Screening of crystals of space group Cm for a target band gap

This section searches 14 crystals of space group Cm for one with a band gap of 2.85 eV to within 0.20 eV, calculating the band gap of each candidate in turn with LDA in Quantum ESPRESSO. Each candidate is listed with its mean atomic mass, which is already known.

```
candidate      mean atomic mass (u)
AlB5N6                           14
In2Cd3SiO8                       52
Hf3Nb3CrN7                       69
V2CoSe2S2                        55
Al3Ga3P4N2                       37
ScGaN2                           36
Ga2Cd3SiO8                       45
ZrSiN2O                          33
Al2Cd3SiO8                       39
AlGa3AsPN2                       46
Ga2SbP                           73
Cr3Ag3Te3Se2S                    88
YSc2AlGaIn3N8                    46
K4I2BrCl                         66
```

Earlier results for crystals of space group Cm show that those with a higher mean atomic mass mostly have a smaller band gap. This guides the choice of candidates.

1. First, Cr3Ag3Te3Se2S is calculated, giving 0.00 eV.
2. Since the result falls short of the target, the search turns to In2Cd3SiO8, whose mean atomic mass is lower, at 52 u. Its result is 0.21 eV.
3. This is too low, so a crystal with a lower mean atomic mass is next: AlB5N6, with a mean atomic mass of 14 u. It gives 4.40 eV.
4. A straight line through the previous two results gives a mean atomic mass of about 28 u for the target. Next is ZrSiN2O (33 u), the nearest remaining, with 2.72 eV.

With a deviation from 2.85 eV inside the tolerance, this crystal is the one sought.